We want the share of Na replaced by K at which NaH (rock salt) has a mean nearest-neighbour distance of 2.5167 Å, within 0.0200 Å. To find it, runs are made with PBEsol in VASP 6.6.1. Only the settings 0, 25, 50, 75 and 100 % are available for calculation.

At 100 %, the starting point, the result is 2.8021 Å.

With the first setting already at the limit of the range and its result too high, every remaining candidate lies on one side. Next in line is 50 %, with a result of 2.6299 Å.

Drawing a straight line through the last two results, we expect the target at about 17 %. The nearest setting we can use is 25 %. It gives 2.5283 Å.

This is within the tolerance of the target, and the search is complete.